**Control of band gap in LaYScAlO6 (R3) by biaxial strain in the (0001) plane**

At which biaxial strain in the (0001) plane does the band gap of LaYScAlO6 (R3) reach 6.09 eV, within 0.03 eV? This is answered by calculations with HSE06 in Quantum ESPRESSO 7.5. Structural relaxation preceded the calculations and was done with PBEsol. The admissible settings are -0.8, 0, +0.8 and +1.6 %, and no values between them are computed.

Starting at 0 %, the calculation gives 6.27 eV. The result exceeds the target, but from one run alone the direction of change is unknown. A second run at +0.8 % gives 6.08 eV. The target is reached within the tolerance after two runs, and the search ends here. Interpolation between the calculated points puts exactly 6.09 eV near +0.758 %.